Search among crystals that contain aluminium for a target formation energy

Calculations with PBEsol in CP2K are run on 11 crystals that contain aluminium, one after the other, until one has a formation energy of -1.8380 eV/atom within 0.0500 eV/atom. Earlier calculations provide the mean nearest-neighbour distance for all candidates. They are listed here.

| candidate | structure | mean nearest-neighbour distance (Å) |
|---|---|---|
| Sc2AlGaS6 | R3 | 2.4095 |
| TaAl3 | I4/mmm | 2.7179 |
| AlGaInSb3 | P3m1 | 2.7043 |
| AlInAsP | I2_12_12_1 | 2.4585 |
| Al3In2P5 | R3m | 2.4078 |
| AlSb | wurtzite | 2.6929 |
| AlIn3O6 | Cm | 2.0048 |
| Al3Ir | R-3m | 2.6336 |
| LiAl2Pt | Heusler | 2.6238 |
| Al3Ru | R-3m | 2.6195 |
| AlGa7Pt4 | P-43m | 2.5615 |

In earlier results for crystals that contain aluminium, mean nearest-neighbour distance and formation energy mostly rise together. We pick candidates with this in mind.

A first calculation on AlSb gives -0.1114 eV/atom.

This is too high. A crystal with a smaller mean nearest-neighbour distance is next: AlIn3O6, with 2.0048 Å. It gives -1.8333 eV/atom.

This meets the target of -1.8380 eV/atom. The search ends here.